For Sc2AlGaO6 (Cm), the question is which pressure gives a band gap of 3.12 eV within 0.03 eV. It is answered with PBEsol calculations, run in the unnamed plane-wave code. Only the settings 0, 4, 8 and 12 GPa are available for runs.

Starting at 0 GPa, the calculation gives 2.87 eV.
The search began at the edge of the available settings, where the result came out too low. This leaves one direction open, and the run with 8 GPa gives 3.05 eV.
The last two results, joined by a straight line, reach the target at about 11.1 GPa. A run at 12 GPa, the nearest setting, gives 3.18 eV.
The search ends without a match. The target, 3.12 eV, lies between the results of the neighbouring settings 8 GPa and 12 GPa, and both miss it by more than the tolerance. The nearest is 12 GPa at 3.18 eV, and linear interpolation places the target near 10.2 GPa.